I want the film height of Sc2Te2Se (single layer) to come to 6.776 Å, within 0.006 Å, and I search for the strain along the line at right angles to a shortest lattice vector under uniaxial stress that achieves this with PBE calculations in CP2K. Runs are available at -2.4, -1.2, 0, +1.2 and +2.4 % and at no other setting.

My first run, at -1.2 %, gives 6.744 Å. Since the result is too low and one run shows no direction, I add a run at 0 %. It gives 6.713 Å.

By a straight line through the two most recent points, the target lies at about -2.4 %. At -2.4 %, the closest setting I can use, I get 6.774 Å. That is close enough to 6.776 Å, and the search ends.

For reference, I collect every run from the steps above in the following table, in the order in which they were made.

| strain (%) | height (Å) |
|---|---|
| -1.2 | 6.744 |
| 0 | 6.713 |
| -2.4 | 6.774 |